The target is a band gap of 6.50 eV, with a tolerance of 0.20 eV, among 14 crystals of four elements. Each candidate is calculated separately with HSE06 in VASP 6.6.1. These runs start from structures that had already been relaxed with PBE.

The mean atomic mass is already known for every candidate and is listed below.

| candidate | structure | mean atomic mass (u) |
|---|---|---|
| BaZrSi3O9 | P-6c2 | 32.6 |
| Li2TaPO6 | P4/m | 32.2 |
| NaCuH2Se2 | Pccm | 41.1 |
| Mn2ZnCdS4 | Pm | 52.0 |
| Mg2HgTe2S | P3m1 | 89.4 |
| Cs2InAgCl6 | Fm-3m | 70.1 |
| LaYSc2O6 | R32 | 41.4 |
| LaLu2SbO6 | R32 | 70.7 |
| LaLuTa2O8 | P2 | 67.0 |
| TiAg2WO6 | R3 | 54.3 |
| YAlSi2O7 | C2 | 25.8 |
| Ga2InBiAs2 | P3m1 | 102.2 |
| InBPN | R3m | 42.7 |
| Al3GaAs2P2 | Pm | 45.3 |

Among crystals of four elements, a higher mean atomic mass has mostly gone with a smaller band gap in earlier results, so the next candidate is chosen accordingly. I started with LaYSc2O6 and got a band gap of 5.61 eV. Too low. The next candidate is Li2TaPO6, whose mean atomic mass is lower at 32.2 u, and it gives 3.36 eV. The value for Li2TaPO6 went away from the target despite its mean atomic mass, so that property alone does not settle it. The search goes on from here. To bring the value up, the next candidate has a lower mean atomic mass: YAlSi2O7 (25.8 u). The result is 6.60 eV. This is close enough to 6.50 eV, and the search ends here after three runs.